Finding a crystal with a target density of states near the Fermi level among crystals that contain lanthanum

Among 12 crystals that contain lanthanum, we search for one with a density of states near the Fermi level of 1.52 states/eV per atom, within 0.05 states/eV per atom, calculating each candidate in turn with PBE in VASP 6.6.1.

Earlier calculations already give the mean nearest-neighbour distance of each candidate, listed below.

| candidate | mean nearest-neighbour distance (Å) |
|---|---|
| LaZn2AlAs (P4/nmm) | 2.696 |
| LaTiAl2O6 (P-3m1) | 1.940 |
| La2InCu2 (P4/mbm) | 2.881 |
| La2ZnAu (P4/mmm) | 3.268 |
| La2AgAu4Pb (R-3m) | 3.065 |
| NaLaAl2Ge2 (Pmm2) | 2.736 |
| LaZn2GaAs (P4/nmm) | 2.682 |
| LaAl2Pb2 (P-3m1) | 2.983 |
| La2MgAu2Sn (P3m1) | 2.953 |
| LaY (NiAs type) | 3.661 |
| LaCeTa2Te2 (P4mm) | 3.031 |
| LaAg (CsCl type) | 3.318 |

The search draws on a trend in earlier results for crystals that contain lanthanum. Those with a larger mean nearest-neighbour distance mostly show a higher density of states near the Fermi level.

La2MgAu2Sn goes first, with a density of states near the Fermi level of 0.76 states/eV per atom.

Too low. We turn to LaY, whose mean nearest-neighbour distance is larger at 3.661 Å, and obtain 1.49 states/eV per atom.

This is the crystal the search is after, found after two runs.